## Targeting a given mean nearest-neighbour distance within crystals of space group I4/mmm that contain lead

Among 13 crystals of space group I4/mmm that contain lead, a crystal with a mean nearest-neighbour distance of 3.7152 Å, within 0.0400 Å, was sought. The mean nearest-neighbour distance was calculated for one candidate at a time with r2SCAN in GPAW. Known values of the mean atomic mass for the candidates are as follows.

| candidate | mean atomic mass (u) |
|---|---|
| SnPb2Se3 | 128.34 |
| Pb3Te2S | 151.48 |
| Sn4PbTe4Se | 127.14 |
| CdPb3Se2S2 | 119.51 |
| Cs2SnPbBr6 | 107.12 |
| Pb4TeSe2S | 143.30 |
| Cu3Pb | 99.46 |
| ZnPb2TeSe2 | 127.55 |
| NbPb2O4 | 81.61 |
| SnPb2SeS2 | 112.70 |
| Sr5Pb3 | 132.46 |
| Cs2SnPbBr2Cl4 | 89.33 |
| HgPb2H6 | 69.00 |

For crystals of space group I4/mmm that contain lead, earlier results indicate that the mean nearest-neighbour distance tends to be larger when the mean atomic mass is higher. This was used to select the next candidate.

First, Cs2SnPbBr6 was calculated. The result is 3.1675 Å.

Too low. Moving to a higher mean atomic mass, the next candidate is Sr5Pb3 (132.46 u), which yields 3.7041 Å.

With this result within the tolerance, the search is complete. It required two runs.